The task is to find the strain along [100] under uniaxial stress that puts the band gap of ThGeO4 (I4_1/amd) at 5.77 eV, with a tolerance of 0.01 eV. We calculate with HSE06, using the unnamed code. The crystal structures were relaxed beforehand with r2SCAN, a different method from the one used here. The available settings are -3, -2, -1 and 0 %. There are no runs at any other setting.

The first run is at -2 % and gives 5.71 eV.

That is too low, and one run does not tell us which way to go. So a second run at 0 %: it gives 5.82 eV.

A straight line through the last two runs reaches the target at about -0.9 %. The nearest available setting is -1 %, which gives 5.77 eV.

Inside the tolerance. The search finishes after three runs.